## Searching crystals of space group P-4m2 for a target refractive index

Which of 9 crystals of space group P-4m2 has a refractive index of 2.64, within 0.02? The refractive index is calculated with PBEsol in VASP, one candidate at a time. Earlier calculations give the band gap for every candidate, as listed below.

```
candidate,band gap (eV)
CsRbMgSe2,1.294
ScInN2,1.236
ZrTiCo2P2,1.151
ScAl2Ga3N6,2.355
Zr3SiO8,1.731
NaTiCuN2,1.112
ZrHfSi2O8,3.396
ZnBeS2,2.936
Be2TeSe,1.699
```

Within crystals of space group P-4m2, the refractive index has mostly been lower where the band gap is larger, according to earlier results. This rule, limited to crystals of space group P-4m2, steers the choice of candidates. The search starts with ScAl2Ga3N6, which gives 2.39. The result falls short, and the next choice is Zr3SiO8, whose band gap of 1.731 eV is smaller. It yields 2.36. The result for Zr3SiO8 moved away from the target, against the rule of thumb, so the band gap is not all that counts. The search continues. Since the result lies below the target, we turn to a crystal with a smaller band gap. This is ScInN2, at 1.236 eV, and it gives 2.62. That is within the tolerance of the target, and this crystal is the one we wanted.